# Control of the density of VO2 (Pnma) through the biaxial strain in the (001) plane

We sought the biaxial strain in the (001) plane at which the density of VO2 (Pnma) reaches 4.13 g/cm³, within 0.01 g/cm³. The density was calculated with PBE in VASP 6.6.1. Only 0, +1.5, +3 and +4.5 % are available as settings for the runs.

At 0 %, the result is 4.17 g/cm³.
It is known that stretching a crystal usually lowers its density. The result so far was too high, so the next setting was +1.5 %. This gave 4.13 g/cm³.
This is within the tolerance, and the search ends.